# Pressure required for a specified change in volume per atom in Ni8Si3Ge (Imm2)

At which pressure does the change in volume per atom of Ni8Si3Ge (Imm2) come to -1.7 %, within 0.1 %? Calculations with PBEsol in VASP answer this. The accessible settings are limited to 2, 4, 6 and 8 GPa.

The search starts at 2 GPa, which gives -0.9 %. The extreme setting used first gave a value above the target, so the search continues on one side only, with 6 GPa. The result is -2.6 %. Drawing a straight line through the last two points puts the target near 3.9 GPa. The run at 4 GPa, the closest available setting, gives -1.7 %. The result meets the target of -1.7 % within tolerance. The search ends after three runs.